To find the share of Te replaced by S at which AlSiTe (R-3m) has a lattice parameter c of 11.89 Å (within 0.03 Å), I did a series of rVV10 runs with the unnamed code. We can run at 0, 25, 50, 75 and 100 %, but not at anything in between or beyond those.

I started at 50 %, which gave 11.81 Å.

Since the result is below the target and one run says nothing about the direction, I ran a second calculation at 75 %, which came to 11.45 Å.

The value moved away from the target, so I went back the other way to 25 % and got 11.88 Å.

That falls within the tolerance, so no further runs were needed.